Using UPET with PET-OMat-S, we searched for the biaxial strain in the (001) plane that brought the mean nearest-neighbour distance of Si3Sn (P-4m2) to 2.4362 Å, within a tolerance of 0.0030 Å. Only the settings -3, -1.5, 0, +1.5 and +3 % were available for the calculations.

We started at +3 % and obtained 2.4841 Å. The next step followed from the fact that stretching a crystal usually moves its atoms apart. Given that the value so far was too high, +1.5 % was evaluated and produced 2.4681 Å. Drawing a straight line through the last two points gave an estimate of about −1.5 %. The nearest available setting was −1.5 %, which gave 2.4379 Å. With this value within the tolerance, the search ended.